Target: a band gap of 4.365 eV, within 0.100 eV, among 11 crystals that contain magnesium. Each candidate is calculated in turn with HSE06@PBE in GPAW 26.7.0. The calculations use structures relaxed with PBE.

For all candidates, the mean atomic mass is known beforehand:

```
candidate   structure  mean atomic mass (u)
Mg2Zn2SeS3       P3m1                    44
MgAl2O4           R3m                    20
MgZn3Te4         Pmm2                    91
MgZnSiO4         Imma                    26
MgBe2Pb2S5       C2/m                    62
Mg3ZnTe4       P6_3mc                    81
MgZnGe2O6          R3                    33
MgSnO3            R-3                    38
MgZnCd2Se4         Pc                    79
MgCdC2O6          R-3                    26
Mg2ZnHgTe4        I-4                   103
```

Earlier results for crystals that contain magnesium show that those with a higher mean atomic mass mostly have a smaller band gap, which guides the choice. Mg2Zn2SeS3 comes first and gives 2.766 eV. The result is too low. Next is MgZnSiO4, whose mean atomic mass is lower (26 u), giving 4.886 eV. The last two results, joined by a straight line, point to a mean atomic mass of about 30 u. The nearest candidate left is MgZnGe2O6 (33 u), which gives 4.531 eV. A linear estimate from the last two results gives a mean atomic mass of about 36 u. The closest remaining candidate, MgSnO3 at 38 u, yields 4.146 eV. No untried candidate has a mean atomic mass between 33 u and 38 u, the interval that the results and the search rule give for a target of 4.365 eV. The search therefore stops here. The nearest value was 4.531 eV, for MgZnGe2O6.